## What pressure brings NbSi4Ge2C3 (P3m1) to the wanted density

At which pressure does the density of NbSi4Ge2C3 (P3m1) reach 4.81 g/cm³, within 0.02 g/cm³? Calculations with PBEsol in VASP 6.6.1 answer this. Runs are possible at 0, 3, 6, 9 and 12 GPa and at no other setting.

Starting at 0 GPa, we obtain 4.70 g/cm³. The value so far is too low. Since pressure raises the density, the next setting to try is 3 GPa, which gives 4.80 g/cm³. That result is close enough to 4.81 g/cm³, and the search stops after two runs.